Find one of 15 crystals that contain potassium whose formation energy is -1.499 eV/atom, within 0.070 eV/atom. You compute the candidates one after another using PBEsol in VASP. The table below lists the volume per atom of each candidate, taken from earlier calculations.

```
candidate          volume per atom (Å³)
KNa3H4S4 (P1)                      23.5
K2TaBiO6 (P4/mmm)                  13.6
K2MoO4 (spinel)                    17.3
KNaNb2Se6 (Pmm2)                   25.8
K4BrCl3 (Im-3m)                    27.3
RbK2Nb3O9 (P3m1)                   13.0
RbK2TaO8 (I-4)                     15.5
K2LuAuI6 (Fm-3m)                   40.2
KLaSnBiO6 (F-43m)                  14.6
CsKNb2O6 (R3m)                     13.8
KLiZnS2 (I-4m2)                    20.0
K4CuP2 (R-3m)                      32.4
K2FeO4 (Cmcm)                      17.5
KPH2SO3 (Cm)                       14.1
KLaZrRuO6 (F-43m)                  12.8
```

Among crystals that contain potassium, those with a larger volume per atom mostly have a higher formation energy in earlier results, and this guides our choice.

1. First you compute KNaNb2Se6 and get -0.715 eV/atom.
2. The result lies above the target. You move to a smaller volume per atom and pick K2MoO4 (17.3 Å³), which yields -2.132 eV/atom.
3. A linear estimate from the last two results points to a volume per atom near 21.1 Å³. The closest remaining candidate is KLiZnS2 (20.0 Å³), which yields -1.146 eV/atom.
4. The last two points suggest, on a straight line, a volume per atom of roughly 19.0 Å³. Among the remaining crystals K2FeO4 is closest, at 17.5 Å³. Its result is -1.454 eV/atom.

That matches the target of -1.499 eV/atom, and the search ends after four runs.